Using PET-MAD-S 1.6 in UPET, we calculate the surface energy of 9 films with (110) faces one by one until we find a value within 0.08 J/m² of 0.92 J/m². Earlier calculations give the following values of mean nearest-neighbour distance for the candidates:

```
candidate,crystal structure,film,mean nearest-neighbour distance (Å)
CaSe(110),rock salt,8.3 Å,2.854
TlI(110),rock salt,7.6 Å,3.460
W2Mo(110),Cmme,3.8 Å,2.462
Li2GaPd(110),F-43m,12.8 Å,2.553
Ti2SiGe(110),P2/m,4.5 Å,2.596
Al(110),fcc,8.5 Å,2.770
CdTe(110),zinc blende,11.7 Å,2.798
HfTiSi2Ge2(110),F222,4.4 Å,2.546
MgSiN2(110),I-42d,6.5 Å,1.771
```

In earlier results for films with (110) faces, candidates with a larger mean nearest-neighbour distance mostly showed a lower surface energy. That trend guides the selection here.

The calculation for W2Mo(110), our first candidate, returns 3.47 J/m². To bring the value down toward the target, we try a larger mean nearest-neighbour distance. CaSe(110), at 2.854 Å, gives 0.87 J/m². This is close enough to the target, and the search among the candidates ends here after two runs.